The aim is to find the share of Y replaced by Sc at which Y2Si3N4O3 (P-42_1m) has a formation energy of −2.18 eV/atom, to within 0.01 eV/atom. I use PBEsol in Quantum ESPRESSO 7.5. I can run calculations only at the following settings: 0, 25, 50, 75 and 100 %.

The first run, at 50 %, gives −2.14 eV/atom. That is too high, and one run does not show which way to go, so I try 100 %. It gives −2.07 eV/atom. Fitting a straight line to the last two runs, I expect the target near 21 %. The run at 25 %, the nearest option, gives −2.18 eV/atom. This result lies within the tolerance of the target, and I stop after three runs.